For Ge4Sn (I-4m2), I searched for the shear strain between [100] and [001] that gives a mean nearest-neighbour distance of 2.5619 Å within 0.0004 Å, using calculations with PBE in VASP 6.6.1. Only 0, +0.75, +1.5 and +2.25 % could be used as settings in my runs.

I began with a run at +0.75 %, which gave 2.5595 Å. Since the result was too low and a single run did not show the direction, I ran a second calculation at +2.25 %, which gave 2.5531 Å. A linear estimate from the last two runs put the target at about +0.19 %. I could not use that value exactly, so I ran 0 % instead and obtained 2.5620 Å. Since this lies within the tolerance, I took it as the final result and stopped.